## Screening single layers by ionisation energy

Among 15 single layers, we look for one with an ionisation energy of 4.593 eV within 0.200 eV. HSEsol calculations in VASP handle one candidate after the other. The crystal structures come from an earlier relaxation with rev-vdW-DF2. Each candidate already has a band gap from earlier calculations. The table collects these values.

| candidate | band gap (eV) |
|---|---|
| SnSe | 1.4 |
| TlAuI4 | 1.4 |
| CrBr3 | 3.0 |
| MnCl2 | 4.5 |
| ZrSnS4 | 1.0 |
| BAs | 1.2 |
| Si3H | 1.5 |
| MoTe2 | 1.6 |
| MoO3 | 2.9 |
| PtSnSe4 | 1.5 |
| ScFeCl6 | 3.1 |
| CoCl2 | 3.8 |
| PbSe | 1.8 |
| SnTe | 0.8 |
| BP | 1.3 |

The search draws on a trend from earlier results: single layers with a larger band gap mostly have a higher ionisation energy. First, we calculate MnCl2 and obtain 7.772 eV. Too high, so we choose PbSe, whose band gap is smaller at 1.8 eV. Its result is 4.904 eV. The result exceeds the target. We pick MoTe2, with a smaller band gap of 1.6 eV, and obtain 5.295 eV. Contrary to the rule of thumb, MoTe2 moves the result away from the target, so the band gap does not tell the whole story. Since the value is too high, we move to a smaller band gap and calculate BAs (1.2 eV), which yields 5.259 eV. That is too high, so the next candidate has a smaller band gap: SnTe, at 0.8 eV. It gives 4.713 eV. With this result inside the tolerance, the search is complete.